Screening films that contain tungsten for a target surface energy

To find a surface energy of 3.19 J/m² within 0.10 J/m² among 10 films that contain tungsten, we calculated the candidates one at a time with r2SCAN in VASP. The mean nearest-neighbour distance of every candidate is already known from earlier calculations:

| candidate | crystal structure | film | mean nearest-neighbour distance (Å) |
|---|---|---|---|
| Ti2NbWO8(001) | Immm | 3.4 Å | 1.92 |
| W2Si3Ge(010) | Amm2 | 6.9 Å | 2.52 |
| TaW6(10-10) | R-3 | 6.8 Å | 2.65 |
| WMo(001) | Imma | 4.4 Å | 2.58 |
| TaW(100) | Cmmm | 4.8 Å | 2.64 |
| BaWO4(110) | I4_1/amd | 8.5 Å | 1.94 |
| W3Mo2Si10(010) | Fmmm | 7.8 Å | 2.52 |
| NbW4(110) | I4/mmm | 4.5 Å | 2.59 |
| NbAl6W(010) | C2/m | 5.8 Å | 2.64 |
| WMo2Si6(001) | C222 | 19.7 Å | 2.52 |

The choice is guided by earlier results for films that contain tungsten, where the surface energy is mostly higher when the mean nearest-neighbour distance is larger.

1. We start with TaW6(10-10), which gives 3.72 J/m².
2. Too high. We move to a smaller mean nearest-neighbour distance and try W3Mo2Si10(010) (2.52 Å), which gives 2.53 J/m².
3. Going by a linear estimate through the last two results, the target needs a mean nearest-neighbour distance of about 2.59 Å. Next is NbW4(110), closest at 2.59 Å, which gives 3.22 J/m².

That matches the target of 3.19 J/m², so the search ends here.